Finding the biaxial strain in the (11-20) plane that gives Ru4Si3Ge (R3) the wanted volume per atom

I searched for the biaxial strain in the (11-20) plane that gave Ru4Si3Ge (R3) a volume per atom of 13.739 Å³ within 0.030 Å³, calculating each setting with PET-MAD-S 1.6+D3(BJ) in UPET 0.3.1. I was limited to runs at 0, +1.2, +2.4 and +3.6 %, so no intermediate settings were tried.

Starting at 0 %, I got 13.157 Å³.

Since stretching a crystal usually gives it more volume and the current value was too low, the next run went to +2.4 %. That run gave 13.553 Å³.

From a linear estimate based on the last two runs, the target lay at about +3.5 %. I used +3.6 %, the nearest setting available, and got 13.756 Å³.

That matched the target of 13.739 Å³ within the tolerance, so I stopped.